For ZrHf3CN3 (R3m), we want to find the strain along [0001] under uniaxial stress at which the transverse strain comes to −0.269 %, within 0.030 %. We answer this with calculations using LDA in SIESTA. Before we look for an answer, keep in mind that calculations can only be run at a fixed set of settings, namely -1, -0.5, +0.5 and +1 %.

As a starting point we choose +0.5 %, and the calculation gives −0.137 %. At this point the result is too high. Here a basic fact helps us: a crystal that is stretched in one direction usually shrinks across it. Following it, we choose +1 % for the next run and obtain −0.271 %. We have reached −0.269 % within the tolerance, and the search ends here. An interpolation between the runs places exactly −0.269 % at roughly +0.993 %.